This page tracks a search among 10 crystals that contain nickel. The goal is a density of 6.794 g/cm³, give or take 0.100 g/cm³. Candidates are calculated one by one with r2SCAN in the unnamed code.

For all candidates, the mean atomic mass is known in advance:

```
candidate	structure	mean atomic mass (u)
Mn5Ni4Pt	P4/mmm	70
Hf2Al3Ni	R-3m	83
Al4Ni3Ag	Im-3m	49
FeNi	Pmma	57
NiCuPdSb	Pmmm	88
NiPdGe	P4/nmm	79
Ta2Ni3	P4/nmm	108
NiCu3	P6_3/mmc	62
ZnNi3O4	Pm-3n	38
NiCuAg2Sn4	C2/m	102
```

For crystals that contain nickel, earlier results link mean atomic mass and density. A higher mean atomic mass usually means a higher density. The choice follows that link. We start with NiCuAg2Sn4. The result is 8.310 g/cm³. Above target. The next choice is Hf2Al3Ni, with a lower mean atomic mass of 83 u. Its result is 8.543 g/cm³. The result for Hf2Al3Ni moved away from the target, against the rule of thumb. So the mean atomic mass is not all that matters. Since the value is too high, we look for a lower mean atomic mass. FeNi has 57 u. It gives 8.439 g/cm³. Too high. We move to a lower mean atomic mass and try ZnNi3O4 (38 u). The result is 6.860 g/cm³. This is the crystal the search was after. It took four runs to find it.